Selecting from crystals of space group P4/mmm by density

We search 10 crystals of space group P4/mmm for one with a density of 5.270 g/cm³ to within 0.100 g/cm³, running PBE calculations in VASP one candidate at a time. Below, each candidate is listed with its mean atomic mass, which we already know.

| candidate | mean atomic mass (u) |
|---|---|
| Cd2SeS | 83.96 |
| CrPbO2 | 72.80 |
| HfGe2SnO6 | 53.85 |
| AlIn | 70.90 |
| Cs2HgPbF6 | 78.76 |
| LaYSc2O6 | 41.37 |
| NbCu | 78.23 |
| MnCuAg2 | 83.56 |
| Ca2VNiO6 | 28.58 |
| LaTiSO2 | 50.17 |

For crystals of space group P4/mmm, earlier results suggest a simple guide: a higher mean atomic mass usually comes with a higher density. Our first calculation is for NbCu, and it gives a density of 8.620 g/cm³. That is too high, so the next candidate should have a lower mean atomic mass: LaYSc2O6, with 41.37 u. It gives 5.183 g/cm³. That lies close enough to 5.270 g/cm³, so this is the crystal the search was meant to find.